### The mean nearest-neighbour distance of WMo2N3 (P-3m1) as a function of biaxial strain in the (0001) plane

The aim is to determine at which biaxial strain in the (0001) plane the mean nearest-neighbour distance of WMo2N3 (P-3m1) reaches 2.1550 Å, within 0.0010 Å. This is addressed with calculations at the PBEsol level in VASP. Calculations are available only at -1.6, -0.8, 0, +0.8 and +1.6 %.

The first run, at 0 %, gives 2.1598 Å. Stretching a crystal usually moves its atoms apart, as is known. As the value so far is too high, the search continues with −0.8 %, which produces 2.1552 Å. The result meets the target of 2.1550 Å within the tolerance, so the search stops after two runs.